# Screening of crystals that contain selenium for a target density

I wanted to find out which of 12 crystals that contain selenium had a density of 3.7 g/cm³, within 0.1 g/cm³. The candidates were calculated one at a time with PBE in the unnamed code. The following table lists the candidates with their mean atomic mass, which did not need to be calculated.

```
candidate         mean atomic mass (u)
Li2Sb2Se3S (Pm)                  65.80
ZnCd2Se3 (Imm2)                  87.85
SnPb2SeS2 (I4mm)                112.70
Mg6ZnSe7 (R-3m)                  54.57
Cu3SbSe4 (I-42m)                 78.54
KNaH2Se2 (Pm)                    37.01
Cu2GeSe3 (Cc)                    72.77
TiSe2O6 (P2_1/c)                 33.53
SnPb2Se3 (P-3m1)                128.34
Zn8TeSe3S4 (Pm)                  63.49
Na3LiFe4Se8 (P1)                 58.19
ScTlTeSe (R3m)                  113.98
```

Among crystals that contain selenium, a higher mean atomic mass had mostly come with a higher density in earlier results, so this trend was followed when picking candidates.

The first candidate was ScTlTeSe, with a calculated density of 6.5 g/cm³. Because the result was too high, the search turned to a lower mean atomic mass. Na3LiFe4Se8, with a mean atomic mass of 58.19 u, gave 3.7 g/cm³. Since this was close enough to 3.7 g/cm³, this crystal was the one looked for and the search ended after two runs.